A survey of crystals that contain tungsten in search of a wanted longitudinal speed of sound

Which of 16 crystals that contain tungsten has a longitudinal speed of sound of 3.978 km/s, within 0.100 km/s? We answer this by calculating candidates one by one with PET-MAD-S 1.6 in UPET 0.3.1. Below we list the mean atomic mass of all candidates, which is already known.

\begin{tabular}{lrr}
\hline
candidate & structure & mean atomic mass (u) \\
\hline
Ti3Ru2W & P4/mmm & 88 \\
TiWMoC2 & R3m & 70 \\
Hf3W2C5 & I-4m2 & 96 \\
ReWO6 & P4/mmm & 58 \\
HfWN & Cm & 125 \\
TiAlWC & R3m & 68 \\
W2MoN3 & P-62c & 84 \\
WMoAsP3 & Cm & 75 \\
TaW & Imma & 182 \\
Hf3WSi2 & C2 & 129 \\
NbWO4 & I-4m2 & 57 \\
Ti6V3WSi6 & P312 & 50 \\
W3MoSi7Ge & Pmm2 & 76 \\
Ta2W2Si5Ge3 & Pm & 91 \\
TaWMo4 & Cmmm & 125 \\
W2SiGe3 & Amm2 & 102 \\
\hline
\end{tabular}

In earlier results for crystals that contain tungsten, the mean atomic mass and the longitudinal speed of sound mostly move in opposite directions, those with a higher mean atomic mass having a lower longitudinal speed of sound. We follow this trend in choosing.

A first calculation for W2SiGe3 yields a longitudinal speed of sound of 5.684 km/s.

Being above the target, this points to a higher mean atomic mass, so we try TaW at 182 u. It yields 3.927 km/s.

This is the crystal that was sought, so the search ends here.